Tuning the bulk modulus of HfC (rock salt) by changing the share of C replaced by N

We searched for the share of C replaced by N at which HfC (rock salt) had a bulk modulus of 246 GPa, allowing a deviation of 1 GPa. All runs used PBE in VASP 6.6.1. We could only run calculations at 0, 25, 50, 75 and 100 %, so we limited the search to these settings.

We started at 75 % and got 260 GPa.

That was too high. To learn which way the value changed, we ran a second calculation at 25 %, which gave 246 GPa.

With 246 GPa at 25 %, we had reached the target of 246 GPa. The search took two runs.